The question for MnNiSb (half-Heusler) is at which biaxial strain in the (001) plane its mean nearest-neighbour distance reaches 2.5173 Å, within 0.0010 Å. We answer it with LDA calculations in SIESTA 5.4.2. The calculations can only be run at the following settings: 0, +0.75, +1.5 and +2.25 %.

We start at +0.75 % and obtain 2.5029 Å. Our current result is too low. We know from physics that stretching a crystal usually moves its atoms apart. This points to +1.5 % as the next setting, and the calculation gives 2.5097 Å.

A linear estimate based on the last two runs places the target at roughly +2.34 %. At +2.25 %, the closest setting we can use, the result is 2.5170 Å. This agrees with the target within the tolerance, which concludes the search.

The runs described above are listed in the next table in the order in which they were made.

| strain (%) | mean nearest-neighbour distance (Å) |
|---|---|
| 0.75 | 2.5029 |
| 1.5 | 2.5097 |
| 2.25 | 2.5170 |